**Finding the right pressure for a chosen volume per atom in Ca3H2I4 (I4/mmm)**

At which pressure does the volume per atom of Ca3H2I4 (I4/mmm) reach 35.9 Å³, within 0.4 Å³? Calculations with r2SCAN in GPAW can answer this. Runs were possible at a fixed set of settings only. These were 0, 1.5, 3 and 6 GPa.

The search begins at 0 GPa, with a result of 39.1 Å³. It is known that pressure lowers the volume per atom. With the value too high, the search turns to 3 GPa. The result there is 33.7 Å³. A linear estimate puts the target at roughly 1.8 GPa. We try 1.5 GPa, the nearest setting, and get 35.9 Å³. This is close enough to the target of 35.9 Å³. The search stops after three runs.